## Finding a crystal with a chosen in-plane Young's modulus among sheets that contain sulfur

The task is to find, among 9 sheets that contain sulfur, a crystal whose in-plane Young's modulus is 127.4 N/m within 3.0 N/m. The calculations use PET-MAD-S 1.6 in UPET. They are done one candidate at a time. The following table lists the mean nearest-neighbour distance of the candidates. All values come from earlier calculations.

| candidate | mean nearest-neighbour distance (Å) |
|---|---|
| ZrSeS | 2.614 |
| Hf3Se2S4 | 2.572 |
| ZrS3 | 2.336 |
| W2SeS3 | 2.428 |
| TiSeS | 2.462 |
| Sn2Pb2SeS3 | 2.635 |
| MoS2 | 2.409 |
| Ta2CS2 | 2.336 |
| Zr2SeS3 | 2.590 |

Among sheets that contain sulfur, a larger mean nearest-neighbour distance mostly goes with a lower in-plane Young's modulus. Earlier results show this. It guides which candidate to try next.

We start with Ta2CS2. The result is 183.9 N/m. Above the target, so we move to a larger mean nearest-neighbour distance. TiSeS (2.462 Å) yields 64.2 N/m. The linear estimate from the last two results is a mean nearest-neighbour distance of about 2.395 Å. Among the remaining candidates, MoS2 is nearest, with 2.409 Å. The result is 126.7 N/m. This is the crystal we were looking for. Its result matches the target, 127.4 N/m.